The question was which of 13 crystals that contain copper had an elastic constant C12 of 32.2 GPa, within 4.0 GPa. We calculated the elastic constant C12 one candidate at a time, with PET-OMat-S in UPET.

Earlier calculations had already given us the formation energy of all the candidates. They are listed here.

\begin{tabular}{lr}
\hline
candidate & formation energy (eV/atom) \\
\hline
Ni3Cu3Si2 (R-3m) & -0.21 \\
Co2Cu (CdI2 type) & 0.08 \\
Al3NiCu (P3m1) & -0.43 \\
CuIr (WC type) & 0.11 \\
Cu7Au (Fm-3m) & 0.00 \\
Li2CuSn (F-43m) & -0.34 \\
Al3NiCuIr (P4mm) & -0.61 \\
NaGa2CuTe4 (I-42m) & -0.37 \\
Li2CuGe (F-43m) & -0.34 \\
GaCuHg2Te4 (I-4) & -0.22 \\
TiAl3Cu (P3m1) & -0.14 \\
AlGaCu (R-3m) & -0.14 \\
Ni2Cu3Pd4Sn3 (P3m1) & -0.23 \\
\hline
\end{tabular}

We relied on a trend from earlier results for crystals that contain copper: a higher formation energy mostly came with a higher elastic constant C12.

1. The first candidate was Li2CuSn, and its elastic constant C12 came out as 44.3 GPa.
2. The value was too high. Next came NaGa2CuTe4, a crystal with a lower formation energy (−0.37 eV/atom), and it gave 29.9 GPa.

That matched the target of 32.2 GPa, and the search ended after two runs.